### Target Fermi velocity of CeN (rock salt) and the corresponding biaxial strain in the (111) plane

The task is to find the biaxial strain in the (111) plane at which the Fermi velocity of CeN (rock salt) reaches 2.20 ×10⁵ m/s, to within 0.01 ×10⁵ m/s. Calculations with LAK in VASP are used to answer it. Runs are limited to -1, -0.5, 0, +0.5 and +1 %, and no intermediate settings are available.

We began at +1 %, which gives 2.03 ×10⁵ m/s.

Starting from an extreme setting produced a value that is too low, so every remaining candidate lies on the opposite side. Running 0 % next yields 2.11 ×10⁵ m/s.

A straight line through the last two runs suggests −1.13 %. The nearest setting that can be used is −1 %, giving 2.20 ×10⁵ m/s.

This is within tolerance of the target, so the search ends after three runs.

The table below lists each run in turn, from first to last.

| strain (%) | mean Fermi velocity (×10⁵ m/s) |
|---|---|
| 1 | 2.03 |
| 0 | 2.11 |
| −1 | 2.20 |